# Finding the biaxial strain in the (001) plane that gives Sr2TiSnO6 (P4mm) a chosen minimum direct gap

The question is at which biaxial strain in the (001) plane the minimum direct gap of Sr2TiSnO6 (P4mm) reaches 3.18 eV, within 0.01 eV. We answer it with PBE calculations in SIESTA. The calculations used structures that had first been relaxed with LDA. No settings other than 0, +0.75, +1.5 and +2.25 % can be used for a run.

The first run, at +0.75 %, gives 3.28 eV. That is too high. With one run we cannot tell which way to go, so a second run is made at +2.25 %. It gives 3.18 eV. This lies within the tolerance around the target of 3.18 eV, so the search ends after two runs.